At which pressure does the mean nearest-neighbour distance of Lu2Bi2AsCl (P3m1) reach 2.913 Å, within 0.002 Å? Calculations with r2SCAN+D3(BJ) in VASP are used to answer this question. Within this study, a crystal can be computed at 0, 1, 2, 3 and 4 GPa only.

Starting at 0 GPa gives a value of 2.932 Å. It is well established that pressure usually brings the atoms closer together. As the current result was too high, the setting 1 GPa was the sensible next choice, and it returned 2.922 Å.

A linear estimate from the two most recent results points to roughly 1.9 GPa. The closest setting that can be used is 2 GPa, and it yields 2.912 Å. The value is acceptably close to 2.913 Å, and no further runs are required.